We are given 11 crystals that contain zirconium and need one with a band gap of 1.73 eV, to within 0.20 eV. Candidates are calculated one by one using PW91 in SIESTA. The crystal structures used here had previously been relaxed with PBEsol. Already available for each candidate is its mean atomic mass, as listed here.

\begin{tabular}{lrr}
\hline
candidate & structure & mean atomic mass (u) \\
\hline
ZrHfSi2 & Pmn2\_1 & 81.47 \\
BaZr3O6 & P4/mmm & 50.70 \\
Ba3ZrTi2O9 & Pmm2 & 49.53 \\
Zr3HfO8 & Amm2 & 48.35 \\
ZrNiSi4 & P2/c & 43.71 \\
ZrHfN2 & P4mm & 74.43 \\
BaSc2ZrO6 & P4/mmm & 41.45 \\
ZrO2 & P4\_2/nmc & 41.07 \\
Zr2HfSnO8 & I-4 & 50.64 \\
Zr4CN3 & R-3m & 52.37 \\
Zr2HfSiO8 & P-4m2 & 43.08 \\
\hline
\end{tabular}

Earlier results for crystals that contain zirconium show that those with a higher mean atomic mass mostly have a smaller band gap. This guides the choice of the next candidate.

We begin with ZrNiSi4 and obtain 0.00 eV.

To bring the value up, the next candidate has a lower mean atomic mass: ZrO2 (41.07 u). It returns 3.99 eV.

Next, a linear estimate gives a mean atomic mass of about 42.57 u, and Zr2HfSiO8, with 43.08 u, is the closest candidate left. It gives 1.76 eV.

That result matches the target of 1.73 eV, and the search stops after three runs.